Calculations with PBEsol in VASP 6.6.1 are used to establish the pressure that gives CaO (rock salt) a linear thermal expansion coefficient at 300 K of 11.92 ×10⁻⁶/K, to within 0.30 ×10⁻⁶/K. Calculations are available only at the settings 0, 4, 8, 12 and 16 GPa.

Starting at 16 GPa, the calculation yields 6.34 ×10⁻⁶/K. The first run was made at an extreme of the available settings, and the value obtained was too low. Only the settings on one side therefore remain, and 8 GPa is taken next. It gives 8.30 ×10⁻⁶/K.

The result moved toward the target without reaching it. Continuing to 4 GPa gives 9.75 ×10⁻⁶/K. A straight line through the last two runs reaches the target at about −2.0 GPa. The nearest available setting, 0 GPa, gives 11.83 ×10⁻⁶/K. The run at 0 GPa gives 11.83 ×10⁻⁶/K, which satisfies the target. In all, four runs were required.